Among 14 crystals that contain germanium, one with a band gap of 3.325 eV, within 0.200 eV, is sought. The band gap is obtained with mBJ in VASP 6.6.1, one candidate per run. All structures had previously been relaxed with PBEsol. The following table gives the known mean atomic mass of each candidate.

```
candidate             mean atomic mass (u)
BeGeAsP (I2_12_12_1)                    47
Si2GeN4 (Imma)                          26
SiGe3As4O2 (P1)                         58
GeSn2N4 (P2_1/m)                        52
Na4GeO4 (P-1)                           25
Hf3Si2Ge2SnO16 (C2)                     46
Si3GeAs4SeO (P1)                        55
Zr2GeO6 (C2)                            39
CdCuGeO4 (Pmc2_1)                       45
TiGeO4 (Cmmm)                           31
ZnCdGeO4 (Imma)                         45
GeSnSe4 (I-4)                           85
GeSb2Se4 (I-4m2)                        90
ZnGeN2 (P2_1/c)                         42
```

The candidates are crystals that contain germanium. For such crystals that contain germanium, earlier results link a higher mean atomic mass with a smaller band gap in most cases. The choice relies on this link.

The first calculation, for SiGe3As4O2, yields a band gap of 1.063 eV. The result is too low, so the next candidate has a lower mean atomic mass: TiGeO4, at 31 u. It gives 2.530 eV. To bring the value up, Na4GeO4 is calculated next, with a lower mean atomic mass of 25 u. It yields 6.445 eV. On a linear estimate, the target corresponds to a mean atomic mass of about 30 u. Among the candidates not yet tried, Si2GeN4 is closest with 26 u. Its result is 3.280 eV. The result matches the target of 3.325 eV within the tolerance, so this crystal is the one sought.